Calculations with PBE in VASP were used to find the strain along [1-100] under uniaxial stress at which the minimum direct gap of Al2InSb3 (P3m1) came to 0.439 eV, to within 0.004 eV. Runs were available for 0, +0.5, +1 and +1.5 %, and only for these.

Starting at +1.5 %, the calculation returned 0.351 eV. The first run used a setting at one end of the range and gave a value that was too low. The search therefore moved to the only side left and tried +0.5 %, which gave 0.411 eV. A linear estimate from the last two runs put the target at about +0.03 %. The run was made at 0 %, the closest setting available, and gave 0.440 eV. The search ended here, since the result was within the tolerance.